Adjusting the share of Cl replaced by Br to reach a target density in Au4N3Cl3 (C2)

The question was at which share of Cl replaced by Br the density of Au4N3Cl3 (C2) comes to 7.97 g/cm³, within 0.02 g/cm³. I answered it by calculations with PBE in Quantum ESPRESSO 7.5. The calculations can only be carried out at 0, 33.3, 66.7 and 100 %, so the answer is limited to these settings.

At 100 %, the first calculation gave 8.31 g/cm³.

With the extreme setting of the first run giving too high a result, every remaining candidate lay on a single side of it. Of these, 66.7 % was tried next, and the calculation returned 8.18 g/cm³.

A linear estimate from the last two runs places the target at about 13 %. I ran the nearest available setting, 0 %, and obtained 7.96 g/cm³.

With this result the target is met within the tolerance, after three runs.